The target is a mean nearest-neighbour distance of 2.5519 Å for TiAs (P6_3/mmc), with a tolerance of 0.0020 Å. We vary the biaxial strain in the (0001) plane and compute each setting with PET-OMat-S in UPET. The setup permits runs at -2, -1, 0, +1 and +2 %. No intermediate or further settings enter the calculation.

We begin with a run at 0 %. It gives 2.5671 Å. So far the value is too high. We know that stretching a crystal usually moves its atoms apart. The next run therefore uses -1 % and returns 2.5592 Å. From a linear estimate through the last two points, the target lies at about -1.9 %. At the nearest setting, -2 %, we find 2.5523 Å. The value falls within the tolerance. We stop the search.